### A survey of crystals that contain cadmium for a chosen formation energy

Calculations with the unnamed code at the r2SCAN level are applied to 10 crystals that contain cadmium, one at a time, to find a crystal whose formation energy is −1.2744 eV/atom within 0.0600 eV/atom.

Earlier calculations provide the volume per atom for every candidate, as summarised below.

```
candidate     structure  volume per atom (Å³)
Cd2Ge3             C2/m                  20.9
CdHgO2           P4/nmm                  13.7
ZnCd5O6            P31m                  15.4
CdBiO3               R3                  14.4
CdSbO3               R3                  13.5
MgCdGe     half-Heusler                  22.0
Zn2CdO3          Cmc2_1                  13.1
CaCdO2           P4/nmm                  13.4
CdSO4              Cmcm                  12.2
ThCd2            P6/mmm                  25.4
```

Earlier results for crystals that contain cadmium show that those with a larger volume per atom mostly have a higher formation energy, and this trend guided the choice of candidates. The first calculation, for MgCdGe, returns −0.1445 eV/atom. The value lies above the target, which points to a candidate whose volume per atom is smaller. For ZnCd5O6, with 15.4 Å³, the result is −1.2475 eV/atom. As this result meets the target within the tolerance, this crystal is the one being looked for, and the search was complete after two runs.